### W4Se5S3 (Pm): density controlled by biaxial strain in the (001) plane

Which biaxial strain in the (001) plane gives W4Se5S3 (Pm) a density of 8.412 g/cm³, to within 0.020 g/cm³? PET-MAD-S 1.6+D3(BJ) runs in UPET settle this. Only the settings -1.6, -0.8, 0, +0.8 and +1.6 % are available for runs.

A first run at +0.8 % yields 8.512 g/cm³. +1.6 % is chosen next, because the value is too high and stretching a crystal usually lowers its density. It gives 8.400 g/cm³. The result is close enough to 8.412 g/cm³, and the search is complete after two runs. Exactly 8.412 g/cm³ would lie at about +1.514 %, by interpolation between runs.